Adjustment of shear strain between [11-20] and [1-100] to reach a target band gap in InP (wurtzite)

For InP (wurtzite), the shear strain between [11-20] and [1-100] is sought at which the band gap equals 0.432 eV within a tolerance of 0.009 eV. The band gap is calculated with PBE+D3(BJ)+SOC using GPAW 26.7.0. All calculations used structures that had previously been relaxed with PBE. Calculations are available only at 0, +2.25, +4.5 and +6.75 %.

A first calculation at 0 % yields 0.472 eV. A value that is too high at the very edge of the range leaves only one direction open. Accordingly, +2.25 % is tried next, with a result of 0.431 eV. The value is thus close enough to the target of 0.432 eV, and the search concludes. By interpolation between the runs, the exact target of 0.432 eV would correspond to about +2.20 %.